Crystals that contain magnesium: screening by band gap

Which of 9 crystals that contain magnesium has a band gap of 2.03 eV, within 0.20 eV? To answer this, the band gap is computed for each candidate in turn, with r2SCAN in the unnamed code.

Values of formation energy from earlier calculations are available for all candidates and are given below.

| candidate | structure | formation energy (eV/atom) |
|---|---|---|
| MgZnS2 | R3m | -1.317 |
| Mg3CdGe2 | Pn-3m | -0.243 |
| Mg2Ge3 | C2/m | 0.096 |
| Mg2Al3GaO8 | Cm | -2.982 |
| Sr2Mg3CdBi2Sb2 | Cm | -0.781 |
| MgZnSe2 | R3m | -1.143 |
| Mg2ZnCdO4 | P3m1 | -2.101 |
| Mg2C | antifluorite | 0.125 |
| MgAl2O4 | R3m | -3.208 |

The choice was guided by a trend found in earlier results for crystals that contain magnesium: where the formation energy is higher, the band gap is mostly smaller.

The search begins with Mg2Ge3, which gives 0.00 eV. To raise the result, a candidate with a lower formation energy is selected: MgZnSe2 (-1.143 eV/atom), giving 2.24 eV. By a straight line through the last two points, the target corresponds to a formation energy of about -1.027 eV/atom. Sr2Mg3CdBi2Sb2, with -0.781 eV/atom, is the closest of the remaining crystals and gives 1.03 eV. The search ended without a result. On the evidence of the computed values and the rule that guided the selection, the sought crystal would have a formation energy between -1.143 eV/atom and -0.781 eV/atom, but none of the remaining untried candidates falls within that range. The closest value obtained was that of MgZnSe2, at 2.24 eV.